For Ta4WN5 (P-6m2), we look for the strain along [0001] under uniaxial stress that gives a mean nearest-neighbour distance of 2.2142 Å (within 0.0010 Å). Calculations with PET-OMat-S in UPET will tell us. Runs are possible at -2, -1, 0, +1 and +2 %, and at no other setting.

Our starting point is 0 %. There the value is 2.2201 Å. We are too high at the moment. Recall that stretching a crystal usually moves its atoms apart. This points us to −2 %, which gives 2.2078 Å. A linear estimate from the last two runs puts the target near −1.0 %. We take the closest setting we have, −1 %. The result is 2.2139 Å. That is within the tolerance, so the search ends.

For reference, the next table repeats each run from the text above, in the sequence in which the runs were carried out.

```
strain (%)  mean nearest-neighbour distance (Å)
0                                        2.2201
−2                                       2.2078
−1                                       2.2139
```